### Search for the pressure that gives PbSe (CsCl type) a target Fermi velocity

The question is at which pressure the Fermi velocity of PbSe (CsCl type) reaches 5.514 ×10⁵ m/s, within 0.070 ×10⁵ m/s. Calculations with r2SCAN in GPAW 26.7.0 answer it. The set of accessible settings is limited to 0, 2, 4 and 6 GPa.

The first run is made at 0 GPa. It gives 4.436 ×10⁵ m/s. The first run used a setting at one end of the range. Its result was too low. Only settings on one side now remain. The next run uses 2 GPa. It gives 4.967 ×10⁵ m/s. By a straight line through the last two points, the target lies near 4.1 GPa. 4 GPa is the nearest setting available. It yields 5.465 ×10⁵ m/s. This matches the target of 5.514 ×10⁵ m/s closely enough. The search ends.